The density of Y2ZnPt (P4/mmm) depends on the biaxial strain in the (001) plane, and r2SCAN runs in the unnamed plane-wave code are used to find where it reaches 8.358 g/cm³, within 0.006 g/cm³. Runs are available only at the following settings: -0.5, 0, +0.5 and +1 %.

The first run, at 0 %, gives 8.315 g/cm³.

-0.5 % is chosen next because the value is too low and stretching a crystal usually lowers its density. The calculation returns 8.356 g/cm³.

The result matches the target 8.358 g/cm³ within the tolerance, so no further runs are needed.